For SnTe (rock salt), which pressure gives a mean nearest-neighbour distance of 3.11 Å? Within 0.01 Å is close enough. Calculations with PBEsol in VASP will tell. The available settings are 0, 1.5, 3 and 6 GPa. No others can be run.

The first run is at 0 GPa. It gives 3.14 Å. The current value is too high. It is known that pressure usually brings the atoms closer together. This points towards 1.5 GPa, which gives 3.11 Å. That is close enough to 3.11 Å. The search stops after two runs.